# The volume per atom of Ag5Ge2 (R-3m) versus the biaxial strain in the (10-10) plane, and where it meets the target

To find the biaxial strain in the (10-10) plane at which the volume per atom of Ag5Ge2 (R-3m) comes to 17.74 Å³ (within 0.01 Å³), I ran PBEsol calculations in VASP 6.6.1. As for the grid, it covers -1, -0.5, 0, +0.5 and +1 % and nothing in between, since no other settings could be run.

At 0 %, the first calculation comes out at 17.82 Å³. Here the physics helps: stretching a crystal usually gives it more volume. With the current value too high, the search moves to -0.5 %, giving 17.77 Å³. Linearly, the last two runs point to about -0.80 %. I used -1 %, the nearest setting, and got 17.73 Å³. Close enough: the result is within tolerance, and three runs were needed in total.